Search among crystals that contain tin for a target band gap

Goal: among 9 crystals that contain tin, a crystal with a band gap of 2.2 eV (within 0.1 eV). Each candidate was run singly with r2SCAN in the unnamed plane-wave code. Listed below is the mean atomic mass of each candidate, known in advance.

```
candidate    structure  mean atomic mass (u)
Au5Sn              R32                183.93
ZrSnO4          I4_1/a                 45.66
SrSnO3            Pnma                 50.87
Zr4TiSn3O16       Pmm2                 42.70
Ni3Sn         P6_3/mmc                 73.70
InAu2Sn          P-3m1                156.87
Si3Sn3N8            Cc                 39.46
AuSn         rock salt                157.84
Hf3SnO8           Cmmm                 65.18
```

Previous results for crystals that contain tin had shown that the band gap was mostly smaller where the mean atomic mass was higher. This was used to pick candidates.

The first crystal calculated was Hf3SnO8, with a result of 2.7 eV. Above target, so the search went to InAu2Sn, whose mean atomic mass of 156.87 u is higher. Result: 0.0 eV. The last two results, joined by a straight line, placed the target near a mean atomic mass of 82.16 u. The nearest candidate left, Ni3Sn at 73.70 u, was run next and gave 0.0 eV. The search ended without a match. The results so far and the rule guiding the search indicated that the wanted crystal should have a mean atomic mass between 65.18 u and 73.70 u, but none of the untried candidates fell in that range. The closest result was that of Hf3SnO8, at 2.7 eV.